Goal of this search: a work function of 5.930 eV for TiSnSe4 (single layer), with a tolerance of 0.010 eV. The setting varied is biaxial strain in its plane. Calculations use PBE in GPAW. We may pick from -1.5, -0.75, 0, +0.75 and +1.5 %. No other setting can be run.

Run one is at 0 %. It yields 5.815 eV. That is too low. One run does not show which way to go. So a second run follows at -0.75 %. It gives 5.747 eV. A straight line through the last two runs reaches the target near +1.27 %. The closest available setting is +1.5 %. It gives 5.925 eV. The result matches 5.930 eV within the tolerance. We stop here.

The table below lists every run described above, in the order in which it was made.

| strain (%) | work function (eV) |
|---|---|
| 0 | 5.815 |
| -0.75 | 5.747 |
| 1.5 | 5.925 |